Search over strain along [0001] under uniaxial stress for a target minimum direct gap in AlB2AsP2 (P3m1)

At which strain along [0001] under uniaxial stress does the minimum direct gap of AlB2AsP2 (P3m1) come to 1.439 eV, within 0.005 eV? Calculations with PBE in GPAW 26.7.0 give the answer. Calculations are available only at the following settings: -1.2, 0, +1.2 and +2.4 %.

A first calculation at 0 % yields 1.484 eV. That is too high, and one run alone does not show which way to go, so a second run is made at +1.2 %. It gives 1.524 eV.

The last two runs, joined by a straight line, point to about -1.3 %. The nearest available setting is -1.2 %. It gives 1.438 eV. The run at -1.2 % gives 1.438 eV and meets the target of 1.439 eV. In total we needed three runs.